## Finding a crystal with a wanted effective hole mass among crystals that contain yttrium

Goal of this workflow: among 8 crystals that contain yttrium, find one whose effective hole mass is within 0.05 mₑ of 0.61 mₑ. The candidates are calculated one at a time in VASP at the PBE level. Each candidate's band gap is known from previous calculations and is listed below.

| candidate | structure | band gap (eV) |
|---|---|---|
| YAlGa2N4 | P-42m | 1.4 |
| YSc2BiO6 | P-3m1 | 1.5 |
| Li6LaYAs4 | P2/m | 0.3 |
| Y3Al2BN6 | P3m1 | 1.7 |
| Lu2YAl3O9 | Cmmm | 3.0 |
| YScAl2N4 | Cm | 1.1 |
| CsYSO | Pmm2 | 1.5 |
| YSc2In2N5 | I4mm | 0.7 |

Among crystals that contain yttrium, a larger band gap has mostly gone with a larger effective hole mass in earlier results, and the search uses this to choose candidates.

Our first calculation is for Y3Al2BN6, with a result of 3.43 mₑ. Too high, so we pick a candidate with a smaller band gap. YSc2In2N5 has 0.7 eV and gives 0.34 mₑ. A straight line through the last two results puts the target at a band gap of about 0.8 eV. Of the candidates left, YScAl2N4 comes nearest with 1.1 eV, and it gives 0.52 mₑ. The last two results, joined by a straight line, point to a band gap near 1.3 eV. Running YAlGa2N4, whose band gap of 1.4 eV is the nearest among those left, gives 1.24 mₑ. This is where the search stops. Judging by the results and the guiding rule, a matching crystal would have a band gap somewhere between 1.1 eV and 1.4 eV. Among the candidates not yet tried, none lies there. The closest result so far is 0.52 mₑ, for YScAl2N4.